Among 10 crystals of space group Imm2, the aim is to find a crystal with a volume per atom of 17.702 Å³, within 0.600 Å³. The calculations use PBE+D3(BJ) in CP2K and treat one candidate at a time. The candidates are listed below together with their known mean atomic masses.

```
candidate    mean atomic mass (u)
Ga2InSb3                    103.3
GaIn2Sb2P                    95.6
In5AsP4                      77.3
In5SbAs2P2                   90.8
NaPO2                        21.5
Na2In2SeO3                   50.3
GaIn2As2P                    80.0
Ga2In3As3P2                  77.1
Zn3SO2                       43.4
AgS2N                        46.5
```

The search is guided by earlier results for crystals of space group Imm2, in which those with a higher mean atomic mass mostly also have a larger volume per atom.

In5SbAs2P2 is calculated first. Its volume per atom is 28.746 Å³. The result lies above the target. The next candidate therefore has a lower mean atomic mass: AgS2N, at 46.5 u, which gives 17.534 Å³. The search ends here, as this crystal is the one that was looked for.